The candidates are 12 crystals that contain indium, and the target is a formation energy of -1.230 eV/atom, within 0.050 eV/atom. Calculations with PBEsol in VASP treat them one at a time. Known values of mean atomic mass for the candidates are as follows.

```
candidate             mean atomic mass (u)
Al2Ga2InP5 (R3m)                        46
Al3In3WO12 (R3)                         42
In3AgSb2Te2 (P-4m2)                    119
Cs2InAgBr6 (P4/mmm)                     97
Al2In2BiSbAs2 (Pmm2)                    96
AlIn3Sb2P2 (Cm)                         85
GaIn4BSb6 (Cm)                         106
GaIn3Cu4O8 (P2/m)                       50
Al2Ga3InAs4P2 (P1)                      62
InAgBr2 (R3m)                           96
In5SbP4 (I-4)                           82
In5Sb2As3 (Cm)                         104
```

Within crystals that contain indium, those with a higher mean atomic mass have mostly shown a higher formation energy in earlier results, and the selection follows this rule. First, GaIn4BSb6 is calculated, giving a formation energy of 0.105 eV/atom. Since the result exceeds the target, the next choice is GaIn3Cu4O8, whose mean atomic mass of 50 u is lower. It yields -1.219 eV/atom. This crystal meets the target of -1.230 eV/atom, so the search ends after two runs.